Searching over the biaxial strain in the (010) plane for a wanted volume per atom of AgW3 (P2/m)

We vary the biaxial strain in the (010) plane for AgW3 (P2/m). The goal is a volume per atom of 16.39 Å³, within 0.03 Å³. The calculations use PET-OMAD-S in UPET. Settings in between cannot be run. The allowed settings are 0, +1, +2 and +3 %.

A first run at 0 % gives 15.87 Å³. So far the result is too low. Since stretching a crystal usually gives it more volume, we move to +1 %. The result is 16.05 Å³. A linear estimate from the last two runs points to about +2.9 %. We take the nearest setting, +3 %. The result is 16.38 Å³. The value lies within the tolerance. We stop after three runs.